### Finding a crystal with the right band gap among crystals that contain fluorine

Our question: among 13 crystals that contain fluorine, which one has a band gap of 6.357 eV, to within 0.200 eV? Each candidate is calculated separately with WC in Elk 10.4.9. The geometry of each crystal comes from an earlier relaxation with PBE, a separate method. Each candidate's mean atomic mass is known in advance and appears in the table.

| candidate | structure | mean atomic mass (u) |
|---|---|---|
| BaBrF | P4/nmm | 79 |
| KCaF3 | cubic perovskite | 27 |
| SrCa2F6 | Immm | 31 |
| KCdF3 | cubic perovskite | 42 |
| LiHF2 | R-3m | 11 |
| BaF2 | fluorite | 58 |
| BaSrZn2N2F2 | P4mm | 53 |
| Rb2CaMgF6 | Fm-3m | 35 |
| AgF | rock salt | 63 |
| RbMgF3 | cubic perovskite | 33 |
| CsPbF3 | I4/mcm | 79 |
| RbCaF3 | cubic perovskite | 37 |
| BaZnNF | P4/nmm | 59 |

When we look at earlier results for crystals that contain fluorine, a higher mean atomic mass tends to go with a smaller band gap. That gives us a sensible way to choose. We start with LiHF2. The calculation gives 8.042 eV. We are above the target, so we go to KCaF3, whose mean atomic mass of 27 u is higher. This gives 6.175 eV. This is within the tolerance of the target, so this crystal is the one we were looking for.